# Adjustment of the share of Bi replaced by Sb for a chosen density of CdSnBi2 (I-42d)

I searched for the share of Bi replaced by Sb at which the calculated density of CdSnBi2 (I-42d) equals 6.56 g/cm³ within 0.07 g/cm³. All runs used PBEsol in VASP 6.6.1. I could run the calculations only at the following settings: 0, 25, 50, 75 and 100 %.

The starting point was 100 %, where the value came out as 5.75 g/cm³.

Since the first result, taken at the outermost setting, was too low, only one direction was left to explore. The next run used 50 % and returned 6.52 g/cm³.

This is within the tolerance, so the search ended there after two runs.